### The minimum optical phonon frequency of MgSiAs2 (R-3m) as a function of biaxial strain in the (0001) plane

The goal is a minimum optical phonon frequency of 120.92 cm⁻¹ for MgSiAs2 (R-3m), within 0.90 cm⁻¹. We vary the biaxial strain in the (0001) plane and calculate with PBE in SIESTA 5.4.2. Calculations are available only at 0, +1, +2 and +3 %.

We start at +2 %. This gives 107.66 cm⁻¹.

The value lies below the target. A second run, at 0 %, gives 120.45 cm⁻¹ and shows the direction.

The tolerance is met, and the search ends here.